This entry follows a search through 15 crystals of space group Cmmm for a Young's modulus of 69.8 GPa, within 10.0 GPa. Each candidate is calculated in turn with PBEsol, using the unnamed code.

From earlier calculations, the candidates have the following values of volume per atom:

```
candidate  volume per atom (Å³)
CuRuMo2                    13.9
SiGeO4                      8.6
HfTaMo4                    16.4
ZrHf2N                     17.2
WMoSi2Ge2                  14.1
TaMoO4                     11.3
TaCo2Mo                    13.1
ZrSi3O8                     9.0
TiAl2                      15.6
TiNb                       16.9
InMoO4                     12.0
NbRuO4                     11.0
TaWSi2Ge2                  14.6
TaSbO4                     13.4
ZrNb                       19.4
```

For crystals of space group Cmmm, earlier results point to a rule: a larger volume per atom usually means a lower Young's modulus. That guides the choice of candidates.

A first calculation for TaSbO4 gives a Young's modulus of 163.7 GPa. The result is above the target, so the next candidate should have a larger volume per atom. HfTaMo4, with 16.4 Å³, comes out at 278.2 GPa. With HfTaMo4, the result moved away from the target instead of toward it. The volume per atom isn't all that counts, so we go on with the search. Since that is too high, we pick ZrNb, whose volume per atom is larger at 19.4 Å³. Its result is 65.8 GPa. So this is the crystal we were looking for.